Runs with PBE in VASP 6.6.1 are to find the biaxial strain in the (0001) plane at which the minimum direct gap of AlGa3P4 (R3m) is 1.147 eV, within 0.030 eV. The settings are limited to -1.2, 0, +1.2 and +2.4 %.

Run 1, at 0 %, gives 1.668 eV. The result is too high. To find the direction, a run at -1.2 % follows: 1.831 eV. The last step moved away from the target, so +1.2 %, on the other side, is tried. It gives 1.426 eV. A straight line through the last two results points to about +2.9 %. +2.4 % is the nearest setting and gives 1.161 eV. This lies within tolerance. No further runs are needed.

The runs described above are listed below in the order they were made.

| strain (%) | minimum direct gap (eV) |
|---|---|
| 0 | 1.668 |
| -1.2 | 1.831 |
| 1.2 | 1.426 |
| 2.4 | 1.161 |